Which of 11 crystals that contain sulfur has a band gap of 2.8 eV, within 0.1 eV? The band gap is calculated with PW91 in Elk, one candidate at a time. The geometries had been relaxed with PBEsol before the present calculations. The mean atomic mass of every candidate is already known and is listed below.

```
candidate          mean atomic mass (u)
Ba2SeS (P4/mmm)                      96
MgS (rock salt)                      28
CdS (wurtzite)                       72
BaCu2S2 (I4/mmm)                     66
CaS (rock salt)                      36
ZnS (zinc blende)                    49
CdS (zinc blende)                    72
BaS (rock salt)                      85
Li2LuBiS4 (C2/m)                     66
Li2YBiS4 (C2/m)                      55
KYS2 (R-3m)                          48
```

Among crystals that contain sulfur, a higher mean atomic mass has mostly gone with a smaller band gap in earlier results. The search uses this as a guide.

1. The search starts with Li2LuBiS4, which gives 2.0 eV.
2. This is too low, so the next candidate has a lower mean atomic mass: CaS, with 36 u. It gives 2.3 eV.
3. The value is too low. The candidate MgS has a lower mean atomic mass, 28 u, and its result is 2.8 eV.

This crystal is the one sought, and the search stops after three runs.